Locating the biaxial strain in the (001) plane at which CdGeP2 (I-42d) attains a given density

A series of PBEsol calculations in GPAW was undertaken to establish the biaxial strain in the (001) plane at which the density of CdGeP2 (I-42d) lies within 0.01 g/cm³ of 4.49 g/cm³. The available settings are limited to 0, +1.5, +3 and +4.5 %, and calculations at intermediate values are not possible.

The initial run was made at 0 % and produced 4.63 g/cm³. The value obtained so far is too high. Since stretching a crystal usually lowers its density, the next run was made at +1.5 %, which gives 4.57 g/cm³.

On a straight-line estimate through the last two results, the target lies at about +3.5 %. The next run was therefore made at +3 %, the nearest possible setting, and gave 4.53 g/cm³. A linear estimate from the last two results places the target at about +4.5 %. The run was made at +4.5 %, the closest setting available, and yielded 4.49 g/cm³. The tolerance is met, and the search is accordingly closed.